# Finding the pressure that gives MnCoS (half-Heusler) a chosen volume per atom

The aim is to find the pressure at which MnCoS (half-Heusler) has a volume per atom of 13.37 Å³, within 0.03 Å³. Each run is a PET-OMat-S calculation in UPET 0.3.1. Runs can only be done at 0, 1.5, 3 and 6 GPa.

The first run, at 3 GPa, gives 13.21 Å³. The current result is too low, and pressure lowers the volume per atom. The search therefore continues with 0 GPa, which gives 13.48 Å³. A linear estimate from the last two runs points to about 1.2 GPa. The closest setting on offer is 1.5 GPa. It gives 13.36 Å³. That meets the target within the tolerance, so the search finishes with three runs.